Finding a wanted formation energy among crystals of space group C222_1

This search asks which of 13 crystals of space group C222_1 has a formation energy of -0.505 eV/atom to within 0.100 eV/atom. Candidates are calculated one by one with PBEsol, using VASP 6.6.1.

From earlier calculations, the candidates have the following volumes per atom.

```
candidate  volume per atom (Å³)
LaGaSb2                   26.81
CsLaSi4                   23.84
Na2ZnPbO4                 15.66
Ga2InSb3                  30.52
Ba2Si3Ge                  25.55
Li2HgGeO4                 12.61
CsCuBr3                   29.58
Na2MgSiO4                 12.94
AlIn2Sb3                  32.70
LaP3O9                    13.92
MgZnHgTe3                 31.85
Al3SbAs2                  24.90
In3SbP2                   28.16
```

Earlier work on crystals of space group C222_1 shows that their formation energies mostly grow with their volumes per atom, so the volume per atom of a candidate is a fair guide to its formation energy.

The first candidate is CsCuBr3, and its formation energy comes out as -1.070 eV/atom.

That falls short. A crystal with a larger volume per atom is next, namely AlIn2Sb3 at 32.70 Å³, giving -0.084 eV/atom.

A straight line through the last two points reaches the target at a volume per atom near 31.37 Å³. The best match left is MgZnHgTe3, with a volume per atom of 31.85 Å³, which gives -0.437 eV/atom.

This crystal meets the target of -0.505 eV/atom, so the search stops after three runs.